Which of 12 crystals of four elements has a minimum direct gap of 2.303 eV, to within 0.100 eV? The minimum direct gap is calculated for one candidate at a time, with r2SCANh in VASP 6.6.1. Before these calculations, all structures were relaxed using r2SCAN.

The table below lists the mean atomic mass of each candidate, which is already known.

```
candidate,mean atomic mass (u)
AlGa4InP6 (P3m1),50.54
AlIn3As3N (P3m1),76.28
BaTiSi3O9 (P-6c2),29.53
Ga2CuAsS2 (I-4m2),57.01
Zn3Cd2Se2S3 (R3m),67.51
Mg2ZnCdSe4 (Cm),67.79
Ba2HfTiO6 (P4/mmm),59.70
Ba2HfTiO6 (Fm-3m),59.70
SrHfFe2O6 (R3),47.38
AlGaIn4As6 (Cm),83.79
SrCuTeF (P4/nmm),74.44
KLaTi2O6 (P4/mmm),36.97
```

Among crystals of four elements, a higher mean atomic mass has mostly gone with a smaller minimum direct gap in earlier results. This helps us decide which candidate to try.

The search begins with Ba2HfTiO6 (Fm-3m), for which the result is 3.721 eV. Too high. A higher mean atomic mass should help, so AlIn3As3N is next, with a mean atomic mass of 76.28 u. It gives 0.240 eV. A straight line through the last two results puts the target at a mean atomic mass of about 66.45 u. Of the remaining candidates, Zn3Cd2Se2S3 comes nearest (67.51 u), and it gives 2.339 eV. Zn3Cd2Se2S3 gives 2.339 eV, which meets the target of 2.303 eV. That completes the search after three runs.